Which value of the pressure gives TaVCo6 (P-6m2) the wanted lattice parameter a

At which pressure does the lattice parameter a of TaVCo6 (P-6m2) come to 5.109 Å, within 0.004 Å? We answered this with SevenNet-l3i5 calculations in SevenNet. Only 0, 4, 8 and 12 GPa are available as settings for the runs.

The first run, at 12 GPa, gives 5.037 Å. It is known that pressure usually shortens the lattice parameters. The result so far was too low, so the next setting was 4 GPa. This gave 5.084 Å. The linear estimate is −0.3 GPa. The nearest setting we can use is 0 GPa. It gives 5.110 Å. This meets the target within the tolerance. The search required three runs.